Screening crystals that contain bromine for a target band gap

Among 11 crystals that contain bromine, one with a band gap within 0.10 eV of 5.52 eV is sought. Calculations are performed with rSCAN in GPAW for a single candidate at a time.

The mean atomic mass of each candidate is already known and is listed below.

```
candidate    structure  mean atomic mass (u)
RbBr         CsCl type                    83
TlBr         rock salt                   142
Cs2TeBr6         Fm-3m                    97
Na4BrCl3         Pm-3m                    35
NaAgIBr            R3m                    84
Cs2BrF          P4/mbm                    91
LiBr       zinc blende                    43
CsBr         CsCl type                   106
Na2BrCl         P4/mmm                    40
CuBr       zinc blende                    72
NaAgBrCl           R3m                    62
```

For crystals that contain bromine, earlier results indicate that the band gap is mostly smaller where the mean atomic mass is higher. This trend is used to choose the next candidate. For Na2BrCl, the first candidate, the band gap comes out as 5.34 eV. Since the result is too low, the search moves to a lower mean atomic mass. The candidate Na4BrCl3, whose mean atomic mass is 35 u, gives 5.62 eV. It is thus the crystal that was sought, and the search ends here.